In this example we had 13 crystals that contain gallium and wanted to find one with a band gap of 4.1 eV, within 0.1 eV. We calculated the band gap with HSEsol in VASP, one candidate at a time. As a first step, done beforehand, the crystal structures had been relaxed with PBE.

The table below lists the mean atomic mass of each candidate, which was already known before the search.

```
candidate        structure  mean atomic mass (u)
Al2GaBN4              Aem2                  23.8
GaSb           zinc blende                  95.7
YSc2GaN4             I-4m2                  38.1
GaAlAs2                R3m                  61.6
GaInSb2              P-4m2                 107.0
Na2LiGa3Se3S3         P31c                  49.6
AlGa5As5P               Pm                  65.1
Al4GaInSb6            P3m1                  85.3
GaIn5As6                Cm                  91.1
ScGa3O6              P-3m1                  35.0
AlGa2BiN4               Pm                  53.9
Al3GaB2As6              Cm                  51.8
Ga3SbAsP                Cm                  72.8
```

Among crystals that contain gallium, a higher mean atomic mass had mostly gone together with a smaller band gap in earlier results. This pattern helped us decide which candidate to try. We started with GaInSb2. Its band gap was 0.0 eV. This was too low, so next we chose a crystal with a lower mean atomic mass: Al2GaBN4, whose mean atomic mass is 23.8 u. It gave 4.1 eV. That was close enough, and we had found the crystal we were after.